### Finding a crystal of a chosen formation energy among crystals of space group P-4m2

Which of 12 crystals of space group P-4m2 has a formation energy of -1.17 eV/atom, within 0.10 eV/atom? Candidates are calculated one after another with PBEsol, run in Quantum ESPRESSO. The mean atomic mass of each candidate is already known and is listed below.

| candidate | mean atomic mass (u) |
|---|---|
| ScAl5N6 | 22.0 |
| Zn4TeS3 | 60.7 |
| TiTaO4 | 48.8 |
| NbW7 | 172.5 |
| In3BP2N2 | 55.7 |
| MgMn3Se4 | 63.1 |
| Pb2SeS | 131.4 |
| ZnPbS2 | 84.2 |
| SiGePb2O8 | 53.6 |
| Ga3Sb2As | 87.9 |
| In2CuAgS4 | 66.2 |
| HfV3O8 | 38.3 |

Earlier results for crystals of space group P-4m2 show that those with a higher mean atomic mass mostly have a higher formation energy. This was used to guide the choice.

First candidate: Ga3Sb2As. Result: -0.16 eV/atom. Above target, so the next candidate has a lower mean atomic mass: HfV3O8 at 38.3 u, giving -2.53 eV/atom. A straight line through the last two results puts the target at a mean atomic mass of about 66.8 u. Of those left, In2CuAgS4 comes nearest (66.2 u) and gives -0.47 eV/atom. Linear estimate: a mean atomic mass of about 56.7 u. Nearest remaining candidate: In3BP2N2, at 55.7 u. Result: 0.02 eV/atom. The result for In3BP2N2 moved away from the target, against the rule of thumb. So the mean atomic mass is not all that counts. The search continues. To bring the result down, TiTaO4 is calculated next, with a lower mean atomic mass of 48.8 u. It gives -2.81 eV/atom. Since the last value falls short of the target, a candidate with a higher mean atomic mass is chosen. SiGePb2O8 (53.6 u) gives -1.22 eV/atom. This crystal is the one sought, and the search ends.